The aim of this part is to find the thickness of a film with (100) faces at which the electron affinity of GaAlAs2 (P-4m2) reaches 4.311 eV, to within 0.020 eV, using PBE calculations in GPAW 26.7.0. Only the settings 6.1, 10.2, 14.3 and 18.3 Å were available for the runs.

The search begins at 6.1 Å, where the result is 4.852 eV.

Run one used an end setting and came out too high. That leaves settings on one side only. Next is 10.2 Å, which gives 4.307 eV.

As this falls within the allowed deviation from 4.311 eV, the search stopped here, having taken two runs in total.